At what pressure does GaAlAs2 (R3m) arrive at a lattice parameter a of 3.984 Å, give or take 0.002 Å? The search below answers this with PBEsol calculations in VASP 6.6.1. Runs are available at 0, 0.5, 1, 1.5 and 2 GPa and at no other settings.

The first run, at 2 GPa, gives 3.976 Å.
So far the result is too low. Physics offers a guide here: pressure usually shortens the lattice parameters. Following that hint, the next run uses 1 GPa and yields 3.993 Å.
Fitting a straight line to the last two points puts the target near 1.53 GPa. At 1.5 GPa, the nearest setting available, the result is 3.984 Å.
That is within the tolerance, so the search ends there, after three runs.